# Screening of crystals that contain chlorine for a given longitudinal speed of sound

Calculations with PET-OMAD-S in UPET 0.3.1 are made for one candidate at a time to find which of 13 crystals that contain chlorine has a longitudinal speed of sound of 2.42 km/s to within 0.09 km/s. The mean atomic mass is already known for all candidates and is listed as follows.

| candidate | mean atomic mass (u) |
|---|---|
| RbCdCl3 (cubic perovskite) | 61 |
| Cs2BrCl (P-3m1) | 95 |
| KAg3Cl4 (Pm-3m) | 63 |
| BaSbCl (Cc) | 98 |
| Rb3AgCl4 (Pm-3m) | 63 |
| K4ClF3 (Pm-3m) | 31 |
| Cs2TeBr3Cl3 (Fmm2) | 82 |
| Cd2AsCl (R3m) | 84 |
| Cs4SnPbCl12 (P4/mmm) | 71 |
| CdCl2 (Pnnm) | 61 |
| MgCl2 (Pnnm) | 32 |
| NaAgCl2 (P-3m1) | 50 |
| KHgCl3 (cubic perovskite) | 69 |

Guiding rule, from earlier results for crystals that contain chlorine: the mean atomic mass and the longitudinal speed of sound mostly move in opposite directions, so a higher mean atomic mass points to a lower longitudinal speed of sound. Run 1: KHgCl3, 3.40 km/s. Since the result is above target, Cs2BrCl is chosen for its higher mean atomic mass of 95 u. It gives 2.38 km/s. This crystal meets the target, and no further candidates need to be checked.